### Pressure as a control on the density of TlBi (CsCl type)

Calculations with PBEsol in GPAW 26.7.0 are used to determine the pressure at which TlBi (CsCl type) has a density of 11.700 g/cm³, to within 0.020 g/cm³. No settings other than 0, 0.5, 1 and 1.5 GPa were considered in the runs.

We begin at 1 GPa, where the calculation yields 11.947 g/cm³. The current value is too high, and the physics offers a clear guide here: pressure raises the density. Following this, the search turns to 0.5 GPa, where the value is 11.829 g/cm³.

From a linear estimate based on the last two runs, the target should lie near -0.05 GPa. A run at the nearest available setting, 0 GPa, gives 11.707 g/cm³. With the result now inside the tolerance, the search ends. It required three runs in all.

The runs discussed so far are gathered below, arranged in the sequence in which they were performed.

| pressure (GPa) | density (g/cm³) |
|---|---|
| 1 | 11.947 |
| 0.5 | 11.829 |
| 0 | 11.707 |